Calculations with PBE in PySCF were used to find the biaxial strain in the (0001) plane giving GaAlN2 (P3m1) a minimum direct gap of 2.891 eV, within 0.005 eV. Relaxation of the structures had been done with PBEsol, ahead of the calculations listed here. The set of settings was fixed in advance at -1, -0.5, 0, +0.5 and +1 %, so runs could be made at these values only.

The search began at -1 %, which gave 2.963 eV. After the first run at an extreme setting gave a value that was too high, the search was limited to settings on one side. The result for 0 % was 2.918 eV.

From the last two runs, a linear estimate pointed to about +0.60 %. At +0.5 %, the nearest setting available, the result was 2.891 eV. With this the target was reached within the tolerance. The search took three runs in total.